The question is which thickness of a hydrogen-capped film with (110) faces brings the ionisation energy of SiC (zinc blende) to 5.05 eV, within 0.01 eV. Runs with AM05 in SIESTA are used to find it. Structural relaxation preceded these calculations and was done with PBEsol. The search is restricted to 6.2, 10.8, 15.4 and 20 Å, since runs are possible at these settings alone.

Starting at 10.8 Å, the calculation returns 4.97 eV. Since the value is too low and one run gives no direction, the next run is at 20 Å. It yields 4.94 eV. The change led away from the target. Reversing direction, the next run is at 6.2 Å. It gives 5.05 eV. This result lies within the tolerance, so the search ends here.